Goal: among 9 crystals that contain fluorine, one with a density of 4.93 g/cm³, within 0.09 g/cm³. I run PET-MAD-S 1.6 in UPET 0.3.1 on the candidates one after the other. The table below gives the mean atomic mass of each candidate, which I already had.

```json
[
  {"candidate": "PSe2F (Amm2)", "mean atomic mass (u)": 52.0},
  {"candidate": "K2PtF6 (P-3m1)", "mean atomic mass (u)": 43.0},
  {"candidate": "CaHgF3 (R3c)", "mean atomic mass (u)": 59.5},
  {"candidate": "Ag2ClF (P4/mmm)", "mean atomic mass (u)": 67.5},
  {"candidate": "BaCdF4 (R-3m)", "mean atomic mass (u)": 54.3},
  {"candidate": "Cs2NbF6 (P-3m1)", "mean atomic mass (u)": 52.5},
  {"candidate": "SrAlS2F (P4/mmm)", "mean atomic mass (u)": 39.5},
  {"candidate": "BaLiGaF6 (P-31c)", "mean atomic mass (u)": 36.4},
  {"candidate": "NaYF4 (R-3m)", "mean atomic mass (u)": 31.3}
]
```

Among crystals that contain fluorine, a higher mean atomic mass has mostly gone with a higher density in earlier results, so I let that guide the choice.

For BaCdF4, the first candidate, the result is 5.56 g/cm³.

The result is above the target, so I picked K2PtF6, with a lower mean atomic mass of 43.0 u. Result: 4.89 g/cm³.

The result for K2PtF6, 4.89 g/cm³, is close enough to 4.93 g/cm³. That took two runs.